I looked for a crystal among 11 crystals that contain tantalum with an electronic permittivity of 5.06 within 0.10, calculating one candidate at a time with r2SCAN+D3(BJ) in the unnamed plane-wave code. Earlier calculations already give the band gap of every candidate. They are listed below.

```
candidate,structure,band gap (eV)
LiTaO2,P6_3/mmc,2.144
Ba2LaTaO6,C2/m,4.143
TaNbIn2O8,P2,3.962
KLiTa2O6,Fm-3m,2.752
TaAgO3,cubic perovskite,2.394
KTaO3,cubic perovskite,2.644
TaCu3Se4,P-43m,1.758
TaBO4,I4_1/amd,4.079
K2TaNbO6,Imm2,2.461
LiTaO3,cubic perovskite,2.874
LiTaO3,R-3,4.981
```

Earlier results for crystals that contain tantalum show that those with a larger band gap mostly have a lower electronic permittivity. I used this to choose the candidates. The search begins with TaBO4, whose electronic permittivity is 4.78. The value is too low, so a smaller band gap is needed. TaNbIn2O8, at 3.962 eV, gives 4.66. Against the rule of thumb, TaNbIn2O8 moved the value away from the target. The band gap evidently does not decide alone. I continued from there. Since the value is too low, the next choice is LiTaO3 (cubic perovskite), whose band gap is smaller at 2.874 eV. The result is 4.67. Since the value is too low, the next choice is K2TaNbO6, whose band gap is smaller at 2.461 eV. The result is 5.00. This is the crystal in question. The search is finished after four runs.